Among 11 crystals of space group P3m1 that contain phosphorus, which one comes to a minimum optical phonon frequency of 90.77 cm⁻¹, within 2.00 cm⁻¹? To find out, LDA calculations are run in CP2K 2026.2, one crystal at a time.

From previous calculations, the volumes per atom of the candidates are:

```
candidate	volume per atom (Å³)
Ga3SbAsP	23.172
In3P2N	21.499
Ga3P2N	16.793
AlBSbP	18.857
AlGa2SbP2	22.378
Al4As3P	21.722
In4SbAs2P	28.393
In6As5P	27.187
Al3P2N	16.438
InBP2	17.413
AlSbAsP	26.177
```

Earlier results for crystals of space group P3m1 that contain phosphorus show that those with a larger volume per atom mostly have a lower minimum optical phonon frequency. This guides the choice of the next candidate.

1. For Ga3SbAsP, the first candidate, the result is 44.70 cm⁻¹.
2. The result is too low. We move to a crystal with a smaller volume per atom, Al3P2N (16.438 Å³), which gives 92.04 cm⁻¹.

This crystal is the one that was looked for, so the search stops here.